Target: a band gap of 1.17 eV for AlInCu2O4 (P2/m), within 0.01 eV. The setting varied is pressure, and each run is carried out with PBEsol in VASP 6.6.1. Runs are possible at 0, 1.5, 3 and 4.5 GPa and at no other setting.

The first run, at 0 GPa, gives 1.06 eV. With the first run at the limit of the range giving too low a value, the remaining settings all lie on one side of it. Of these, 1.5 GPa is taken next. The result is 1.10 eV. The last two runs, joined by a straight line, point to about 4.1 GPa. Running at the nearest available setting, 4.5 GPa, gives 1.16 eV. With 1.16 eV at 4.5 GPa, the target of 1.17 eV is met and the search stops after three runs.

The table below lists every run described above, in the order in which it was carried out.

```
pressure (GPa)  band gap (eV)
0                        1.06
1.5                      1.10
4.5                      1.16
```